# Search among crystals that contain aluminium for a target formation energy

Which of 12 crystals that contain aluminium has a formation energy of −2.40 eV/atom, within 0.10 eV/atom? Formation energy is calculated for one candidate at a time with MACE-MPA-0 in MACE 0.3.16.

The volume per atom of each candidate is known from earlier calculations:

```
candidate     structure  volume per atom (Å³)
ZrTaAl4            Imma                 17.01
AlIn5As5N            Pm                 25.56
Ta2AlRhO8          Imm2                 11.11
AlInSb2N4         P-4m2                 16.21
Al2In2SbP3           Pm                 25.40
ScAl2BN4           P3m1                 10.43
ScAl3Cu2O8         R-3m                 10.29
BaTiAl2O6        P4/mmm                 10.65
Hf2Al3Rh           R-3m                 16.86
LaTa2AlO8            Cm                 14.82
Ba6AlGaO10        I-42m                 17.91
Al8Co3Ni2Cu3       Pmm2                 12.21
```

The choice of the next candidate follows a trend seen in earlier results for crystals that contain aluminium: a larger volume per atom mostly comes with a higher formation energy.

1. The search starts with ScAl2BN4, which gives −1.09 eV/atom.
2. Above target. A candidate with a smaller volume per atom is taken: ScAl3Cu2O8, volume per atom = 10.29 Å³, giving −2.46 eV/atom.

The result matches −2.40 eV/atom, so this crystal is the one sought. The search ends after two runs.